A search of crystals of three elements by band gap

The goal is to find which of 10 crystals of three elements has a band gap of 1.61 eV, within 0.10 eV. The band gap is calculated with PBE+D3 in CP2K, one candidate at a time.

The table below lists the volume per atom of each candidate. These values come from earlier calculations.

```json
[
  {"candidate": "Cd2As2O7", "structure": "C2/m", "volume per atom (Å³)": 14.3},
  {"candidate": "MgInAg2", "structure": "Heusler", "volume per atom (Å³)": 19.4},
  {"candidate": "SiCO4", "structure": "P2_1", "volume per atom (Å³)": 10.0},
  {"candidate": "ZnCdTe2", "structure": "R3m", "volume per atom (Å³)": 31.8},
  {"candidate": "Mg3CdO4", "structure": "Pm-3m", "volume per atom (Å³)": 11.0},
  {"candidate": "SrSbSe3", "structure": "R-3", "volume per atom (Å³)": 32.5},
  {"candidate": "SiSnS4", "structure": "P2", "volume per atom (Å³)": 24.8},
  {"candidate": "Ca2PbO4", "structure": "Pbam", "volume per atom (Å³)": 14.2},
  {"candidate": "MgCdTe2", "structure": "I-42d", "volume per atom (Å³)": 34.3},
  {"candidate": "Si3Bi2O9", "structure": "P6_3/m", "volume per atom (Å³)": 14.2}
]
```

Earlier results for crystals of three elements show a trend. Those with a larger volume per atom mostly have a smaller band gap. We use this to guide the choice.

For the first run, I chose Cd2As2O7. Its calculated band gap is 1.49 eV. The value lies below the target. A crystal with a smaller volume per atom is therefore next. This is Ca2PbO4, at 14.2 Å³. The result is 1.55 eV. The result lies within the tolerance. This crystal is the answer, found after two runs.